The aim is to find the pressure that brings the lattice parameter c of ZrTa7C8 (P2/m) to 10.5126 Å, within a tolerance of 0.0040 Å. The calculations are carried out with r2SCAN in VASP 6.6.1. Only the settings 0, 2.5, 5 and 7.5 GPa were available for the calculations.

At 0 GPa, the result was 10.5386 Å.

Since the value so far is too high and pressure usually shortens the lattice parameters, the search continued with 2.5 GPa. This run gave 10.5121 Å. The target is thus met within the tolerance, and the search concludes.